A target reflectance at 589 nm among crystals that contain oxygen

Among 11 crystals that contain oxygen, find one with a reflectance at 589 nm of 23.9 % to within 0.5 %. Each candidate needs its own LAK calculation in VASP. Earlier calculations give the band gap of each candidate. They are listed below.

| candidate | band gap (eV) |
|---|---|
| Mg4SeO3 (Pm-3m) | 4.243 |
| TeO2 (P4_12_12) | 3.552 |
| W3MoO12 (I4mm) | 0.752 |
| TiO2 (I4_1/amd) | 2.659 |
| MgSiO3 (Cmcm) | 6.193 |
| ZnGeO3 (R3c) | 2.534 |
| MgO (rock salt) | 5.946 |
| SrTiO3 (cubic perovskite) | 2.397 |
| Mg4Se3O (Pm-3m) | 2.158 |
| SiO2 (P3_221) | 6.548 |
| ZnSiO3 (R3c) | 4.628 |

Earlier results for crystals that contain oxygen show a pattern. Those with a larger band gap mostly have a lower reflectance at 589 nm. This guides our choice. MgSiO3 comes first. Its reflectance at 589 nm is 7.2 %. That is too low. So we pick a crystal with a smaller band gap: W3MoO12, whose band gap is 0.752 eV. It gives 23.7 %. That is the crystal we wanted. It took two runs.